A search over crystals of three elements for a set Debye temperature

This example searches among 14 crystals of three elements. The goal is a Debye temperature of 337.35 K, within 10.00 K. Each run calculates one candidate with PBEsol in VASP 6.6.1. Earlier calculations give the volume per atom of each candidate. They are listed below.

| candidate | structure | volume per atom (Å³) |
|---|---|---|
| YRuBi | half-Heusler | 23.7 |
| Li2InRh | F-43m | 15.1 |
| TiWC | P3m1 | 12.3 |
| CuAgRu | P3m1 | 13.8 |
| Al5CoNi4 | P4/mmm | 11.6 |
| CaSn3Se4 | Pm-3m | 26.2 |
| Cd3Se2S | P-3m1 | 21.5 |
| Ga2TeS | R-3m | 20.8 |
| Hg4Te3Se | P3m1 | 33.2 |
| Ca3Tl2Cd | P-3m1 | 27.5 |
| Al3InP4 | P-43m | 21.6 |
| SrSnP | P4/nmm | 27.7 |
| La2CdS4 | spinel | 28.0 |
| NbNi2Si2 | I4/mmm | 12.7 |

Among crystals of three elements, a larger volume per atom mostly goes with a lower Debye temperature. This is known from earlier results, and it guides our choice.

For Ca3Tl2Cd, the first candidate, we get 200.31 K. The value is below the target. The next candidate should have a smaller volume per atom. We take Ga2TeS, whose volume per atom is 20.8 Å³. The result is 229.92 K. The value falls short of the target. Next is Li2InRh, with a smaller volume per atom, namely 15.1 Å³. The calculation gives 280.77 K. We are too low. A crystal with a smaller volume per atom should help. Al5CoNi4 has 11.6 Å³ and gives 520.20 K. By a linear estimate, the target needs a volume per atom of about 14.3 Å³. The nearest crystal left is CuAgRu, with 13.8 Å³. Its value is 331.31 K. This crystal meets the target of 337.35 K. We stop after five runs.